The question is at what biaxial strain in the (110) plane the in-plane stress of Ni3Si (Cu3Au type) reaches −5.04 GPa, to within 0.90 GPa. It is answered by calculations with MS-PBEl in VASP. We can run at -2, -1, +1 and +2 % and at no other settings.

We begin at +2 %, which gives 8.81 GPa. Current result too high. Physically, more stretching needs more tensile stress. That points towards +1 %, which returns 4.55 GPa. A straight line through the last two runs reaches the target at about −1.3 %. The nearest setting available is −1 %, which gives −4.75 GPa. That is within the tolerance of the target, so the search stops here after three runs.